We have 11 crystals of space group Cm and want the one with a maximum zone-centre phonon frequency without LO shift of 328.5 cm⁻¹, allowing 20.0 cm⁻¹. The maximum zone-centre phonon frequency without LO shift is calculated with PET-OMat-S in UPET 0.3.1 for one candidate at a time. For each candidate, the mean nearest-neighbour distance is known from earlier calculations, as shown in the table.

```
candidate    mean nearest-neighbour distance (Å)
AlInTlAs3                                   2.56
CaGaTlN2                                    2.23
ZrSi5SnC5                                   1.92
KBaAl2Au2                                   2.84
Si3Sn2C3                                    1.92
Nb3WC2                                      2.17
Sc3Al3In2N8                                 2.09
AlGa3In2P6                                  2.41
In4Te2SeS                                   2.84
AlIn2SbAs2                                  2.59
Y2Sc3InAs6                                  2.79
```

Among crystals of space group Cm, earlier results show the maximum zone-centre phonon frequency without LO shift mostly falling as the mean nearest-neighbour distance rises: a larger mean nearest-neighbour distance usually means a lower maximum zone-centre phonon frequency without LO shift. This guides the search.

For ZrSi5SnC5, our first candidate, the calculation gives 828.0 cm⁻¹.

The value is too high, so we choose AlIn2SbAs2, which has a larger mean nearest-neighbour distance of 2.59 Å. The calculation gives 324.3 cm⁻¹.

We are within the tolerance now, so the search stops here with this crystal after two runs.